Locating the strain along a shortest lattice vector under uniaxial stress at which InSe (single layer) attains a given band gap

We seek the strain along a shortest lattice vector under uniaxial stress at which the band gap of InSe (single layer) equals 2.307 eV to within 0.020 eV. The calculations use HSE06 as implemented in VASP. The geometries were taken from a preceding relaxation with PBEsol. Runs are limited to 0, +1, +2 and +4 %, and no intermediate settings are available.

A first calculation is made at 0 % and gives 2.481 eV.

A value that is too high at the outermost setting leaves only one direction for the search. The next run therefore used +2 %, and the value obtained was 2.316 eV. With this, the target of 2.307 eV is met within the tolerance, and the search stops here.